Selection among films with (010) faces by electron affinity

Among 11 films with (010) faces, one with an electron affinity of 1.66 eV, within 0.10 eV, was searched for by calculating candidates one by one with PBEsol+D3(BJ) in GPAW 26.7.0. Prior to these calculations, all structures were relaxed with PBEsol.

The band gap of each candidate, known from earlier calculations, is listed in the following table.

| candidate | crystal structure | film | band gap (eV) |
|---|---|---|---|
| NaLiH4N2(010) | Fdd2 | 8.4 Å | 2.338 |
| Ga3SbAs2(010) | Imm2 | 12.3 Å | 0.571 |
| AlGa2SbAs2(010) | Imm2 | 10.3 Å | 0.470 |
| CaF2(010) | Pnma | 8.9 Å | 6.585 |
| CaH2(010) | Pnma | 7.1 Å | 2.959 |
| Li5BrCl4(010) | Immm | 5.1 Å | 5.399 |
| ZnCd2SeS2(010) | Imm2 | 18.2 Å | 1.325 |
| Al2GaAsP2(010) | Imm2 | 11.7 Å | 0.959 |
| Ca2ClF3(010) | – | 7 Å, Cl at the surface | 6.005 |
| Ca2BrF3(010) | – | 7 Å, Br at the surface | 5.150 |
| Al3InAs4(010) | Cm | 10.2 Å | 0.761 |

Guided by earlier results for films with (010) faces, candidates were chosen on the basis that a larger band gap mostly goes with a smaller electron affinity among them.

We began with CaH2(010), whose electron affinity comes out as 1.39 eV.

With the value below the target, we turned to ZnCd2SeS2(010), whose band gap is smaller at 1.325 eV, giving 4.45 eV.

Assuming a linear relation between the last two points, the target corresponds to a band gap of roughly 2.815 eV. Among the candidates left, NaLiH4N2(010) is closest at 2.338 eV, and it yields 1.69 eV.

Accordingly, this is the crystal being sought, found after three runs.